Using PBEsol in Quantum ESPRESSO, we look for the strain along [1-100] under uniaxial stress that brings the volume per atom of Li3N (P6_3/mmc) to 8.50 Å³, with a tolerance of 0.01 Å³. The available settings are limited to -3, -1.5, 0, +1.5 and +3 %.

At 0 %, the first calculation yields 8.43 Å³. Our current value is too low, and stretching a crystal usually gives it more volume. The search therefore moves to +1.5 %, which gives 8.49 Å³. The result is close enough to the target, so we are done after two runs.